**On the biaxial strain in the (001) plane required for a given minimum direct gap of RbAgO (I4/mmm)**

Which biaxial strain in the (001) plane brings the minimum direct gap of RbAgO (I4/mmm) to 1.88 eV, within 0.01 eV? Calculations with rSCAN in GPAW can answer this. Before these calculations, the structures were relaxed with a different method, r2SCAN. Runs are possible at -1.5, -1, -0.5 and 0 % and at no other settings.

At 0 %, the calculation gives 1.84 eV. An extreme setting was used first, and the value it produced is too low. The remaining options are all on one side, so the next run is at -1 %, with the result 1.91 eV. Linearly, the target would be reached at about -0.57 %. The nearest setting available is -0.5 %, and it yields 1.88 eV. This lies within the tolerance, so the search ends here.

The table that follows lists each of the runs described above, in the order in which they were carried out.

| strain (%) | minimum direct gap (eV) |
|---|---|
| 0 | 1.84 |
| -1 | 1.91 |
| -0.5 | 1.88 |